Target: a density of 6.38 g/cm³ ± 0.03 g/cm³ for TiAl6Ru3 (Amm2), by adjusting the pressure. Calculations: r2SCAN, the unnamed code. Runs are only possible at the settings 0, 5, 10 and 20 GPa.

At 0 GPa, the calculation gives 6.05 g/cm³.

So far the result is too low. It is known that pressure raises the density, so 5 GPa is the next setting to try. It gives 6.22 g/cm³.

A straight line through the two latest runs hits the target near 9.7 GPa, so the next run is at 10 GPa. It gives 6.37 g/cm³.

The result lies within the tolerance, and the search ends after three runs.